The minimum direct gap of SiO2 (P6_222) as a function of the strain along [0001] under uniaxial stress

Using r2SCAN in VASP 6.6.1, we seek the strain along [0001] under uniaxial stress for which the minimum direct gap of SiO2 (P6_222) comes to 6.422 eV, allowing a tolerance of 0.009 eV. Runs were possible at -1.6, -0.8, 0, +0.8 and +1.6 % and at no other settings, which limits the question to these points.

A first calculation at 0 % gives 6.485 eV. This is too high, and a single run does not show which way to go, so a second run is made at -0.8 %. It gives 6.523 eV. The straight line through the two latest points crosses the target at about +1.33 %, and the nearest available setting, +1.6 %, yields 6.399 eV. Following a linear estimate of about +1.15 % from the last two runs, we take the closest available setting, +0.8 %, which gives 6.443 eV. Although the results for the adjacent settings +0.8 % and +1.6 % enclose the target of 6.422 eV, both lie outside the tolerance, so the search found no suitable setting. The closest is +0.8 %, with 6.443 eV, and a straight-line estimate puts the crossing at about +1.18 %.